Calculations with PET-OMat-S in UPET are used to find the strain along [1-100] under uniaxial stress at which V3Ag2TeS6 (P-62m) has a density of 5.339 g/cm³, to within 0.007 g/cm³. No settings other than -2.4, -1.2, 0, +1.2 and +2.4 % were considered in the runs.

Starting at 0 %, a value of 5.302 g/cm³ is obtained. The result is too low, and stretching a crystal usually lowers its density. The next setting is therefore -2.4 %, for which 5.372 g/cm³ is obtained. From the last two runs, a straight line suggests about -1.3 %. The closest setting available is -1.2 %, which yields 5.337 g/cm³. With this, the tolerance is satisfied. In total, three runs were made.